Locating a target Debye temperature among crystals of space group R3m

The aim was to find which of 10 crystals of space group R3m has a Debye temperature of 221.75 K to within 10.00 K. Candidates were calculated one after another with UPET at the PET-OMat-S level. Earlier calculations provide the volume per atom for every candidate. These values are given below.

| candidate | volume per atom (Å³) |
|---|---|
| Ga3In4N7 | 14.2 |
| HfNb2CrC4 | 11.0 |
| Cu3Pd3Sn2 | 15.6 |
| CuGeAsSe | 22.6 |
| Al2CoNi | 12.8 |
| In4SbAs2P | 30.5 |
| MgCd3HgS5 | 25.7 |
| HfVSiC | 13.6 |
| HfVCN | 10.6 |
| Nb4CrCN4 | 10.7 |

For crystals of space group R3m, earlier results indicate that the Debye temperature is mostly lower when the volume per atom is larger. This relation was applied in selecting the candidates.

For HfNb2CrC4, the first candidate, the Debye temperature was calculated as 621.89 K. The value being above the target, the next candidate was MgCd3HgS5, which has a larger volume per atom (25.7 Å³). It gave 219.95 K. Since this result lies within the tolerance, the search was concluded with this crystal.